We searched among 16 crystals that contain silicon for one with a minimum direct gap of 2.4 eV, within 0.2 eV, calculating the minimum direct gap of one candidate at a time with MS2 in VASP. Earlier calculations had given the volume per atom for every candidate. These values are collected in the following table.

```
candidate	volume per atom (Å³)
HfSi2GeO8 (I-4m2)	10.058
SiGe (P3m1)	21.392
SiGe7 (Pmm2)	22.577
MgSiO3 (Imm2)	8.585
Si7Sn (P-43m)	21.597
Si3Ge5 (P3m1)	21.771
SiO2 (P3_121)	12.795
Mg2Si (antifluorite)	20.961
CrSi2 (P6_222)	11.588
Si5GeSnC5 (R3)	12.570
Si2GeO6 (C2)	13.013
HfTiSi2O8 (I-4m2)	10.216
Si7GeSn2 (Imm2)	22.890
SiGe (wurtzite)	21.412
Si3N4 (Fd-3m)	8.230
Hf3Si3N8 (R3)	11.472
```

Earlier data on crystals that contain silicon showed a larger volume per atom mostly paired with a smaller minimum direct gap. The next candidate was chosen with this in mind.

1. Starting with Si2GeO6, we found a minimum direct gap of 5.1 eV.
2. Since the last result was too high, a candidate with a larger volume per atom was taken. For Mg2Si (20.961 Å³), 2.4 eV was obtained.

The value was close enough to 2.4 eV, and the search stopped with this crystal.